Out of 11 crystals that contain tellurium, we wanted the one whose band gap is 1.476 eV, give or take 0.070 eV. Each candidate was calculated in turn with PBE0, using VASP. For the crystal structures, a relaxation with another method, r2SCAN, was done first.

For each candidate, the mean atomic mass is already known, as listed below.

```
candidate,structure,mean atomic mass (u)
K4PbTe3,I4/mcm,93.3
AlAgTe2,I-42d,97.5
Cu2HgSiTe4,Aem2,108.3
Cd2HgTe2S,Imm2,118.8
Cd2HgTeSeS,C2,110.7
Cd2HgTe3,P3m1,134.7
ZnCu2GeTe4,I-42m,96.9
Hg4Te2SeS,P3m1,146.1
Zn4Te3Se,P-43m,90.4
HfSnTe2Se2,C2,118.4
Mg3ZnTe4,P-43m,81.1
```

A helpful pattern from earlier work on crystals that contain tellurium is that those with a higher mean atomic mass mostly have a smaller band gap. We can use that to decide which candidate to try.

The search begins with K4PbTe3. Its band gap is 2.209 eV.

This is more than the target, which points toward a higher mean atomic mass. Cd2HgTeSeS, with 110.7 u, gives 1.521 eV.

This crystal is the answer, since its result is within the tolerance of the target.